For ReW (Cmmm), runs with PBE in SIESTA were used to locate the biaxial strain in the (100) plane that gives a density of 19.261 g/cm³ ± 0.030 g/cm³. The search is restricted to the computed settings, namely -2, -1, 0, +1 and +2 %.

The search begins at 0 %, where the result is 19.615 g/cm³.

As stretching a crystal usually lowers its density, and the value obtained so far was too high, the search continued with +2 %. The result was 19.280 g/cm³. As the result falls within the tolerance, the search is complete.